The question is which of 10 crystals of space group Imm2 that contain selenium has a density of states near the Fermi level of 0.61 states/eV per atom, within 0.02 states/eV per atom. I calculated the density of states near the Fermi level for one candidate at a time, with r2SCAN in GPAW. Below is the mean atomic mass of each candidate, known before the search.

```
candidate    mean atomic mass (u)
PtGe2Te2Se                 112.42
Cu2GeSe3                    72.77
SbAsTe2Se                  106.17
CuGe2Te2Se                  90.50
Ti2SeS                      51.69
BiSb3Te4Se2                124.26
Hf2SeS                     117.00
Au2GeSe3                   117.25
BiSbTe2Se                  132.98
BiP3Te4Se2                  97.02
```

Earlier results for crystals of space group Imm2 that contain selenium show that those with a higher mean atomic mass mostly have a higher density of states near the Fermi level. I used that to choose among the candidates. I started with BiSb3Te4Se2, which gives 0.54 states/eV per atom. The value is too low. Next came BiSbTe2Se, with a higher mean atomic mass of 132.98 u. That gives 0.60 states/eV per atom. That matches the target of 0.61 states/eV per atom. The search ends with this crystal, after two runs.